## Searching among crystals of space group P-62m that contain phosphorus for a chosen density

This section asks which of 10 crystals of space group P-62m that contain phosphorus reaches a density of 7.4 g/cm³, to within 0.1 g/cm³. Candidates are calculated one by one with SevenNet-l3i5 in SevenNet. For all candidates, the mean atomic mass is known in advance. It is listed in the following table.

\begin{tabular}{lr}
\hline
candidate & mean atomic mass (u) \\
\hline
W6P5N & 105.99 \\
Rb2KTi3P3Br6 & 61.73 \\
Co2NiPtP2 & 72.26 \\
Hf3P2S3 & 86.70 \\
Ni2P & 49.45 \\
ZrCuP & 61.91 \\
CuRhP & 65.81 \\
FeCuP & 50.12 \\
MnCoP & 48.28 \\
ZrZnP & 62.53 \\
\hline
\end{tabular}

For crystals of space group P-62m that contain phosphorus, earlier results link mean atomic mass and density. Those with a higher mean atomic mass mostly have a higher density. This relation guides the choice.

The search starts with Co2NiPtP2, which gives 9.9 g/cm³. The result is above the target. The next candidate, Ni2P, has a lower mean atomic mass of 49.45 u and gives 7.4 g/cm³. This crystal is therefore the one that was sought.